Search over volume per atom for Na (fcc). Target pressure: 0.7 GPa ± 0.1 GPa. Method revPBE, program unnamed. The grid of settings is fixed at 34.674, 36.249, 37.825, 40.98, 42.554 and 44.13 Å³, so every run has to use one of these.

The starting run, at 37.825 Å³, yields 0.3 GPa.

Current result: too low. Because a smaller volume means a higher pressure, 36.249 Å³ is the setting to try next. The run gives 0.7 GPa.

Close enough to the target of 0.7 GPa. Search finished.